Calculations with r2SCAN in VASP are used to find, among 11 crystals that contain indium, one with a density of states near the Fermi level of 0.37 states/eV per atom within 0.01 states/eV per atom. Each calculation treats a single candidate. The structures used here are those obtained earlier by relaxation with rev-vdW-DF2. Known values of the mean atomic mass for the candidates are as follows.

```
candidate	structure	mean atomic mass (u)
GaInAsCl	P3m1	74
InBSbP	R3m	70
GaInTeSe2	Cm	94
InBSbN	Pmm2	65
InPbS	R-3m	118
InAgB2C2	P-3m1	45
In2CuAg	P4mm	100
ScInGeTe4	R3m	106
AgInTe2	R3m	119
ScInPI	P4mm	79
GaInGe2Te5	P3m1	108
```

Among crystals that contain indium, a higher mean atomic mass has mostly gone with a higher density of states near the Fermi level in earlier results, and the choice is made accordingly. The first calculation, for GaInAsCl, yields a density of states near the Fermi level of 0.23 states/eV per atom. The result falls short of the target. The next candidate is therefore In2CuAg, whose mean atomic mass is higher at 100 u. Its result is 0.37 states/eV per atom. This crystal is therefore the one sought, and the search ends.